Finding the right biaxial strain in the (0001) plane for the density of ZnNiSe2 (R-3m)

You wanted to know what biaxial strain in the (0001) plane brings the density of ZnNiSe2 (R-3m) to 6.838 g/cm³, give or take 0.008 g/cm³. I ran PBE calculations in the unnamed code to find out. The calculations can only be run at -2.4, -1.6, -0.8 and 0 %.

At 0 %, the starting point, the result was 6.732 g/cm³. Because stretching a crystal usually lowers its density, a value that is too low tells you which side of the range to search. I therefore went to -1.6 % and got 6.840 g/cm³.

That falls within the tolerance, so no further runs were needed. Exactly 6.838 g/cm³ would, by interpolation between the runs, correspond to about -1.570 %.